What biaxial strain in the (0001) plane brings CoNiRuSi6 (P3m1) to the wanted density

At which biaxial strain in the (0001) plane does the density of CoNiRuSi6 (P3m1) reach 5.028 g/cm³, within 0.008 g/cm³? Calculations with PET-OMat-S in UPET answer this. Runs are possible at 0, +1, +2 and +3 % and at no other setting.

The first run, at 0 %, gives 5.182 g/cm³. The value so far is too high. Since stretching a crystal usually lowers its density, the next setting to try is +2 %, which gives 5.085 g/cm³. From a straight line through the two latest points, the target should be near +3.2 %. At +3 %, the nearest possible setting, we get 5.027 g/cm³. This is within the tolerance of the target, so the search ends here.